Here it is shown how one of 16 point defects in crystals that contain scandium can be found with a defect formation energy within 0.300 eV of 6.373 eV. Each calculation is made with MACE-MPA-0 in MACE 0.3.16 and covers a single candidate. Earlier calculations have provided the outward shift of the neighbours of all candidates. They are collected in the following table.

| candidate | crystal structure | defect | mean outward shift of neighbours (Å) |
|---|---|---|---|
| ScAl2In3N6 | P3m1 | N vacancy (next to 3 Al and 1 In), cell of 35 atoms | 0.030 |
| Y2Sc4O9 | R3 | Sc-on-Y antisite (7-fold site), cell of 60 atoms | -0.105 |
| YSc2In2N5 | Cm | N vacancy (next to 1 In, 3 Sc and 2 Y), cell of 29 atoms | 0.075 |
| ScAlCu2O4 | P2/m | Sc-on-Cu antisite (6-fold site), cell of 32 atoms | 0.094 |
| ScCoTe | P-43m | Te-on-Sc antisite (10-fold site), cell of 24 atoms | -0.025 |
| YScN2 | Pmmn | N vacancy (next to 4 Sc and 2 Y), cell of 31 atoms | 0.122 |
| ScVSi2S2 | P4mm | S vacancy (next to 4 Sc and 1 V), cell of 23 atoms | 0.025 |
| Sc2GeTe3Se | – | Ge vacancy, sheet, cell of 27 atoms | -0.069 |
| YSc4Al2N7 | Cm | Sc vacancy (site 4 of 4), cell of 41 atoms | 0.166 |
| Sc4Te3Se3 | – | Te-on-Se antisite (6-fold site), sheet, cell of 20 atoms | 0.083 |
| Sc2GaN3 | P3m1 | Ga vacancy (site 1 of 2), cell of 35 atoms | 0.568 |
| ScGaN2 | P3m1 | Sc vacancy, cell of 35 atoms | 0.177 |
| ScF3 | ReO3 type | F vacancy, cell of 31 atoms | 0.017 |
| ScAl2GaP4 | P4/mmm | Ga-on-Sc antisite, +3% biaxial strain in the (001) plane, cell of 32 atoms | -0.059 |
| ScTe | P6_3/mmc | Te vacancy (site 2 of 2), cell of 31 atoms | -0.418 |
| Sc2Ni2SnTe | R3m | Sn-on-Te antisite, cell of 24 atoms | 0.024 |

From earlier results it is known that, for point defects in crystals that contain scandium, the defect formation energy is mostly higher when the outward shift of the neighbours is larger. This rule, which is limited to point defects in crystals that contain scandium, is followed here.

1. First, the Te vacancy in ScTe is calculated, and a value of 2.930 eV is found.
2. A larger outward shift of the neighbours should bring the value up, so the Sc-on-Y antisite in Y2Sc4O9 is chosen, with -0.105 Å. Its result is 0.234 eV.
3. The result for the Sc-on-Y antisite in Y2Sc4O9 has moved away from the target, against the rule of thumb. So outward shift of the neighbours is not all that counts, and the search is continued. A larger outward shift of the neighbours should bring the value up, so the Sc vacancy in ScGaN2 is chosen, with 0.177 Å. Its result is 6.470 eV.

The target, 6.373 eV, is met within the tolerance, so the search ends with this crystal after three runs.